**Biaxial strain in its plane as a control on the minimum direct gap of GaInSeS (single layer)**

Which biaxial strain in its plane gives GaInSeS (single layer) a minimum direct gap of 3.36 eV, within 0.02 eV, is the question here, and calculations with PBE0@PBE in GPAW 26.7.0 settle it. We take the geometries from an earlier relaxation with r2SCAN. Only the settings -1, -0.5, 0, +0.5 and +1 % enter the calculations, so the answer must come from among them.

A first run at 0 % returns 3.28 eV.

We need a second point to find the direction, as the result is too low. At -1 %, the calculation yields 3.46 eV.

A straight line through the last two runs reaches the target at about -0.44 %. The nearest available setting is -0.5 %, and it gives 3.37 eV.

The value now falls within the tolerance, which ends the search after three runs.